The aim is to find the pressure at which the density of Zn2Al3InO8 (R-3m) reaches 5.366 g/cm³, within 0.020 g/cm³, using r2SCAN calculations in GPAW 26.7.0. We can run the calculations at 0, 4, 8 and 12 GPa, and at no other settings.

Starting at 0 GPa, the calculation gives 5.256 g/cm³.

So far the result is too low. It is known that pressure raises the density. Following this, the search moves to 8 GPa and obtains 5.465 g/cm³.

Following a linear estimate from the last two results, the target lies near 4.2 GPa, so the next run is at 4 GPa. It gives 5.364 g/cm³.

Being within the tolerance, this result concludes the search.

All of the runs mentioned above appear in the following table, in the order they were carried out.

| pressure (GPa) | density (g/cm³) |
|---|---|
| 0 | 5.256 |
| 8 | 5.465 |
| 4 | 5.364 |